Which biaxial strain in the (0001) plane gives K6ZnTe4 (P6_3mc) a volume per atom of 39.0 Å³, within 0.1 Å³, is determined here by calculations with PET-MAD-S 1.6 in UPET. Runs could be performed at -2, -1, 0, +1 and +2 % and at no other settings.

The search begins at 0 %, which gives 38.8 Å³. Here the value was too low, and stretching a crystal usually gives it more volume. The next setting chosen on that basis was +2 %, giving 39.3 Å³.

The last two runs, joined by a straight line, point to about +0.8 %. The closest available setting, +1 %, gives 39.0 Å³. That result is within the tolerance, and no further runs were needed.

Below, each of the runs described in this section is listed in the order in which it was made.

| strain (%) | volume per atom (Å³) |
|---|---|
| 0 | 38.8 |
| 2 | 39.3 |
| 1 | 39.0 |